Tuning the electron affinity of HfSe2 (CdI2 type) by number of layers

For HfSe2 (CdI2 type), I need the number of layers that brings the electron affinity to 5.022 eV, within 0.006 eV. The runs use PBE+D3(BJ) in VASP. I can only run the calculation at 1, 2, 3 and 4 layers.

At 1 layer the result is 4.952 eV. I started at one end of the available settings and the value was too low. Every remaining setting lies on one side. With 3 layers the value is 5.060 eV.

The target sits between the results at 1 layer and 3 layers. So I run 2 layers. Result: 5.024 eV. This result is within the tolerance, so no further runs are needed.